**Picking a crystal with a given formation energy from crystals that contain potassium**

Which of these 9 crystals that contain potassium reaches a formation energy of -1.86 eV/atom (within 0.08 eV/atom)? We check one candidate after another with MACE-MPA-0 calculations in MACE. Here is the volume per atom of each candidate, taken from earlier calculations.

```
candidate,structure,volume per atom (Å³)
KNaHCl,I-4m2,24.027
KLaSn2O6,P4/mmm,13.815
KAlGeO4,P31c,16.100
KLaHf2O6,Pmm2,14.124
K2ZrB2O6,R-3m,13.708
Rb2K2SeS4,Cmm2,34.065
KLaBi,I4/mmm,40.169
KLaSnBiO6,F-43m,15.063
KNa7B4O10,P1,12.415
```

In earlier results for crystals that contain potassium, the crystals with a higher formation energy were mostly the ones with a larger volume per atom, so we use the volume per atom to guide the search.

Our first calculation is for Rb2K2SeS4. The result is -0.67 eV/atom.

That is too high, so we pick a crystal with a smaller volume per atom next: KNaHCl, whose volume per atom is 24.027 Å³. It gives -1.05 eV/atom.

The result is above the target, so we move to a smaller volume per atom and try KLaSnBiO6, at 15.063 Å³. It gives -1.90 eV/atom.

This is close enough to the target of -1.86 eV/atom, so the search ends with this crystal after three runs.